For TiSn3Se8 (P2/m), the task is to find the biaxial strain in the (100) plane at which the density comes to 5.60 g/cm³, give or take 0.01 g/cm³. The runs were done with r2SCAN+D3(BJ) in VASP. One thing to be aware of is that the setting cannot be varied freely. Runs are possible at 0, +0.75, +1.5 and +2.25 % and at no other values.

A first run at +2.25 % gives 5.54 g/cm³.

The current result is too low, and stretching a crystal usually lowers its density. Putting those two together, the next setting to try was +0.75 %. It gave 5.60 g/cm³.

This result is within the tolerance, which ends the search.